Among 9 crystals of space group P-6, which one has a bulk modulus close to 40.8 GPa? We accept anything within 7.0 GPa. Each run is a PET-OMat-S calculation in UPET.

First, the known values. Earlier calculations give each candidate's mean nearest-neighbour distance, as listed here.

```
candidate   mean nearest-neighbour distance (Å)
GaNi6SnP                                   2.33
NbVC2                                      2.06
Mn6AlBSb                                   2.30
Mg5Co9As7                                  2.41
Mn3Co3AsP2                                 2.30
Ta3V2CrC6                                  2.03
Ti2Co2SiGe                                 2.42
CdW6PbSe6                                  2.75
Ta2CrN3                                    2.05
```

Here is a rule of thumb for crystals of space group P-6. When the mean nearest-neighbour distance is larger, the bulk modulus is mostly lower. Earlier results support this, and we use it to choose. We start with Mn3Co3AsP2. The result is 161.8 GPa. Too high. We move to CdW6PbSe6, whose mean nearest-neighbour distance is larger at 2.75 Å. That gives 43.0 GPa. That result falls inside the tolerance. The search ends here with this crystal, after two runs.